This search determined the share of O replaced by N at which the gap between filled and empty levels of SiO2 (C2) equalled 0.49 eV within 0.03 eV, using PBEsol in Quantum ESPRESSO. Only the settings 0, 4.17, 6.25 and 12.5 % were open to calculation.

At 4.17 %, the starting point, the result was 0.64 eV. With the result too high and no direction yet known, the next run was placed at 6.25 %. It gave 0.57 eV. The result had moved toward the target without reaching it, so 12.5 %, further in the same direction, was tried next and gave 0.50 eV. The result lay within the tolerance around the target of 0.49 eV, so no further run was made.